Which of 11 crystals of three elements had a volume per atom of 16.65 Å³, within 0.40 Å³? To find out, we calculated the volume per atom of one candidate at a time, using r2SCAN in the unnamed plane-wave code. The table below lists the mean atomic mass of each candidate, which was already known before the search.

| candidate | mean atomic mass (u) |
|---|---|
| TiTaSi2 (P-6m2) | 71 |
| Cd2TeSe (P-4m2) | 108 |
| GaRu3Ge2 (P-6m2) | 86 |
| LaMgAg2 (Heusler) | 95 |
| TlPd5Se (P4/mmm) | 116 |
| InNiSb (half-Heusler) | 98 |
| Ti2GeC (P6_3/mmc) | 45 |
| Hf3CN2 (Cmmm) | 96 |
| TaAl5Pt2 (I4/mmm) | 88 |
| Al2In3N5 (I-4m2) | 47 |
| YIn2N3 (P-3m1) | 60 |

From earlier results we knew that, for crystals of three elements, the volume per atom mostly rose with the mean atomic mass. So when we needed a larger volume per atom, we looked at candidates with a higher mean atomic mass.

We began with YIn2N3 and obtained a volume per atom of 13.27 Å³. This was too low, so next we chose a crystal with a higher mean atomic mass: TiTaSi2, whose mean atomic mass is 71 u. It gave 15.34 Å³. A straight line through the last two results put the target at a mean atomic mass of about 78 u. Of the candidates left, GaRu3Ge2 came nearest (86 u), and it gave 16.63 Å³. This crystal met the target of 16.65 Å³ within the tolerance, so we stopped.